### Finding one of the crystals of space group Pm with the wanted maximum zone-centre phonon frequency without LO shift

Which of 8 crystals of space group Pm has a maximum zone-centre phonon frequency without LO shift of 1239.02 cm⁻¹, within 10.00 cm⁻¹? To answer this, we calculated the maximum zone-centre phonon frequency without LO shift of the candidates one at a time, with MACE-MPA-0 in MACE.

The mean nearest-neighbour distance of each candidate is known from earlier calculations and is listed in the table below.

```
candidate    mean nearest-neighbour distance (Å)
ScNbNi2                                     2.62
TaNb2PO10                                   1.77
CoNi2IrSi4                                  2.32
CoNi5Ir2Si8                                 2.30
AlIn5As5N                                   2.48
CuAg2Sn                                     2.84
AlCd2Ni                                     2.57
Zr3MoSi4                                    2.56
```

For crystals of space group Pm, previous results indicate that the maximum zone-centre phonon frequency without LO shift tends to be lower where the mean nearest-neighbour distance is larger, and the choice of the next candidate followed this trend.

The first candidate was Zr3MoSi4, whose maximum zone-centre phonon frequency without LO shift came out as 365.78 cm⁻¹.

This is too low, so we turned next to a crystal with a smaller mean nearest-neighbour distance, namely CoNi5Ir2Si8, whose mean nearest-neighbour distance is 2.30 Å. It gave 396.54 cm⁻¹.

That was lower than wanted, so the search continued with TaNb2PO10, which has a smaller mean nearest-neighbour distance at 1.77 Å. Its result was 1241.05 cm⁻¹.

With this result the sought crystal had been found, and no further candidates were examined.